The search covers 16 crystals that contain gallium, looking for a minimum direct gap of 2.550 eV with a tolerance of 0.100 eV. Each candidate is calculated separately with LDA in GPAW. Structural relaxation preceded these calculations and used PBEsol. The mean atomic mass of each candidate is already known and listed below.

| candidate | structure | mean atomic mass (u) |
|---|---|---|
| AlGaIn2O6 | Cm | 42.2 |
| Al2Ga2SbAs3 | R3m | 67.5 |
| Al3Ga2InN6 | P3m1 | 34.9 |
| Sc4GaInN6 | Pm | 37.4 |
| GaIn2P3 | P3m1 | 65.4 |
| Sc2AlGaO6 | P-6m2 | 28.3 |
| AlGaInN3 | Cc | 42.3 |
| GaIn2BP4 | Pm | 54.3 |
| GaBiO3 | R3c | 65.3 |
| GaInO3 | Cm | 46.5 |
| AlGaIn6P8 | Pm | 64.6 |
| GaAl3As4 | P3m1 | 56.3 |
| Sc2Ga5InN8 | P-42m | 41.6 |
| Ga3InN4 | P-43m | 47.5 |
| ScAl2GaO6 | Imm2 | 26.5 |
| TaGaO4 | P2/c | 52.4 |

For crystals that contain gallium, earlier results link a higher mean atomic mass with a smaller minimum direct gap in most cases, which indicates where to look next. The search opens with AlGaInN3, at 1.761 eV. A value that is too low calls for a lower mean atomic mass, so Al3Ga2InN6, whose mean atomic mass is 34.9 u, is calculated next, giving 1.245 eV. Against the rule of thumb, the value for Al3Ga2InN6 is further from the target than before. The mean atomic mass is therefore not all that counts, and further candidates follow. With the result below the target, the search moves to a lower mean atomic mass and takes ScAl2GaO6 (26.5 u), which gives 2.603 eV. The search therefore ends here, with this crystal as the one sought.